# Tuning the volume per atom of HfRu (CsCl type) by strain along [111] under uniaxial stress

The aim is to find the strain along [111] under uniaxial stress that brings the volume per atom of HfRu (CsCl type) to 17.48 Å³, within 0.01 Å³. Each run is an LAK calculation in VASP 6.6.1. For reference, the available settings are -1.5, 0, +1.5 and +3 %, and no others.

At 0 %, the first calculation yields 17.38 Å³. A value that is too low calls for a change of setting, and stretching a crystal usually gives it more volume. The next choice is +3 %, with a result of 17.58 Å³. The last two points define a straight line that meets the target at about +1.5 %. At +1.5 %, the closest available setting, the value is 17.48 Å³. With this, the target of 17.48 Å³ is reached within the tolerance, and no further runs are needed.